# Finding a crystal with a chosen maximum atomic spin moment among crystals of space group Fm-3m that contain oxygen

Among 17 crystals of space group Fm-3m that contain oxygen, one is sought whose maximum atomic spin moment is 3.3 μB within 0.1 μB. Calculations with r2SCAN in the unnamed plane-wave code are run on one candidate after another.

From earlier calculations, we already know the density of states near the Fermi level of every candidate. The table lists them.

```
candidate,DOS within 0.2 eV of the Fermi level (states/eV per atom)
KCa2OsO6,0.4
Sr2TiFeO6,0.1
Ba2FePbO6,0.1
Ba2FeMoO6,0.2
NaCa2OsO6,0.3
Sr2FeBiO6,0.1
Ba2TaRuO6,0.3
Ca2CuOsO6,0.4
Ba2NaOsO6,0.4
Ba2FeBiO6,0.1
Ba2RuSnO6,0.5
ZrRuPb2O6,0.3
Ba2CoMoO6,0.5
Sr2WMoO6,0.2
Sr2MnMoO6,0.3
Ba2TiRuO6,0.2
CaLaRu2O6,0.4
```

Earlier results for crystals of space group Fm-3m that contain oxygen show that those with a higher density of states near the Fermi level mostly have a smaller maximum atomic spin moment. We use this to choose the next candidate.

Candidate one is Ba2RuSnO6, which gives 1.1 μB. The value falls short, so we pick NaCa2OsO6, with a lower density of states near the Fermi level of 0.3 states/eV per atom. Its result is 0.4 μB. The rule of thumb fails for NaCa2OsO6, whose result moved away from the target. The density of states near the Fermi level is clearly not the whole story. Since the result is too low, we turn to Sr2TiFeO6, which has a lower density of states near the Fermi level (0.1 states/eV per atom). It gives 3.3 μB. This is the one. No further candidates are needed.